Matching a target formation energy within crystals that contain lead

Problem: which of 10 crystals that contain lead has a formation energy of -2.4223 eV/atom, within 0.0800 eV/atom? The formation energy is calculated with PBEsol in VASP, one candidate at a time.

Earlier calculations give the following values of mean nearest-neighbour distance for the candidates.

| candidate | mean nearest-neighbour distance (Å) |
|---|---|
| LaFe2Pb2 (I4/mmm) | 2.79 |
| SrMn2PbO6 (Fm-3m) | 2.06 |
| HfTiSnPbO6 (F-43m) | 2.14 |
| ZrSn2Pb3O9 (P4/mmm) | 2.21 |
| Ge7Pb (P3m1) | 2.49 |
| HgPb2Te2S (P3m1) | 2.83 |
| Mn4Co8PbSb3 (Pm-3m) | 2.55 |
| Hf3Fe3GePb2 (P-6) | 2.57 |
| HgPbTe2 (P3m1) | 2.89 |
| ZnPbTe2 (P-4m2) | 2.77 |

Earlier results for crystals that contain lead show that those with a larger mean nearest-neighbour distance mostly have a higher formation energy. This guides the choice of the next candidate.

Candidate one, ZnPbTe2, has a formation energy of -0.1815 eV/atom.

Above the target: a smaller mean nearest-neighbour distance is needed, and HfTiSnPbO6, at 2.14 Å, gives -2.4692 eV/atom.

Here the crystal meets the target of -2.4223 eV/atom, and no further candidates need checking.